Reaching a chosen minimum direct gap in SrF2 (fluorite) by adjusting the biaxial strain in the (001) plane

Using VASP at the HSE06 level, we search for the biaxial strain in the (001) plane that brings the minimum direct gap of SrF2 (fluorite) to 9.26 eV within 0.02 eV. All structures had previously been relaxed at the LDA level. We considered exclusively the values -1.5, 0, +1.5 and +3 %.

We start at +3 % and obtain 9.04 eV. With the first run at an extreme setting falling short of the target, the search continues only toward the remaining side. At 0 %, the value is 9.48 eV. Following a straight line through the latest pair of runs points to roughly +1.5 %. The calculation at +1.5 % returns 9.27 eV. Since this matches the target of 9.26 eV within the tolerance, no further runs are needed.